**Finding the pressure that gives WSi2 (I4/mmm) a chosen density**

Goal: find the pressure at which the density of WSi2 (I4/mmm) equals 10.08 g/cm³ to within 0.01 g/cm³. Method: MACE-MPA-0 calculations in MACE. For this question, the set of allowed settings is fixed: 0, 2, 4, 6 and 8 GPa.

At 0 GPa, the first run gives 9.83 g/cm³.

At this point the result is too low. It is known that pressure raises the density. Applying this, the next setting is 4 GPa, and the run gives 9.96 g/cm³.

The linear estimate from the last two runs is about 7.7 GPa. At 8 GPa, the nearest available setting, the result is 10.07 g/cm³.

The value is close enough to the target of 10.08 g/cm³, so no further run is needed.

The following table summarizes every run above, listed in the sequence in which it was done.

```
pressure (GPa)  density (g/cm³)
0                          9.83
4                          9.96
8                         10.07
```